Calculations with PET-OMat-S in UPET 0.3.1 are used to identify, among 15 crystals that contain tungsten, a crystal with a shear modulus of 139.71 GPa, within 5.00 GPa. Candidates are taken one at a time. Earlier calculations give the following values of volume per atom for the candidates.

<table>
<tr><th>candidate</th><th>volume per atom (Å³)</th></tr>
<tr><td>Hf2CrWN2 (P4mm)</td><td>12.63</td></tr>
<tr><td>NbAl10W (P312)</td><td>15.83</td></tr>
<tr><td>NbWSi2Ge2 (Amm2)</td><td>15.09</td></tr>
<tr><td>Ta5W3 (Im-3m)</td><td>17.35</td></tr>
<tr><td>ZrWN2 (Imm2)</td><td>11.22</td></tr>
<tr><td>CrWP2 (P3m1)</td><td>13.55</td></tr>
<tr><td>CoIrW3Mo3 (R3)</td><td>15.22</td></tr>
<tr><td>ZrNbW2N4 (Pmm2)</td><td>10.78</td></tr>
<tr><td>W2SiGe (Pmmm)</td><td>15.26</td></tr>
<tr><td>ZrW2N3 (P-3m1)</td><td>10.87</td></tr>
<tr><td>PtW (P4/nmm)</td><td>15.79</td></tr>
<tr><td>VWSi (P-62m)</td><td>14.24</td></tr>
<tr><td>Ti3VWC5 (R3m)</td><td>10.00</td></tr>
<tr><td>Ta5WC6 (C2/m)</td><td>11.09</td></tr>
<tr><td>CrWMo2N4 (P-3m1)</td><td>9.75</td></tr>
</table>

For crystals that contain tungsten, a larger volume per atom has in earlier results usually been accompanied by a lower shear modulus. The next candidate was selected accordingly.

Starting with Ta5WC6, the calculated value is 176.87 GPa.

The result lies above the target, so Hf2CrWN2, whose volume per atom is larger at 12.63 Å³, is calculated next. It yields 136.70 GPa.

Its value lies within the tolerance, and it is thus the crystal sought.